**WBi2O6 (Aea2): finding the strain along [001] under uniaxial stress that gives a chosen minimum direct gap**

Which strain along [001] under uniaxial stress puts the minimum direct gap of WBi2O6 (Aea2) at 3.451 eV, within 0.010 eV? Calculations with HSE06@PBE in GPAW settle it. All structures had been relaxed with PBEsol before these runs. Runs are only available at -1.6, -0.8, 0, +0.8 and +1.6 %.

A first run at 0 % gives 3.375 eV. Too low. With one point the direction is unclear, so a second run at +1.6 % gives 3.517 eV. The last two runs, joined by a straight line, put the target near +0.86 %. The closest available, +0.8 %, gives 3.445 eV. That is close enough, so the search stops after three runs.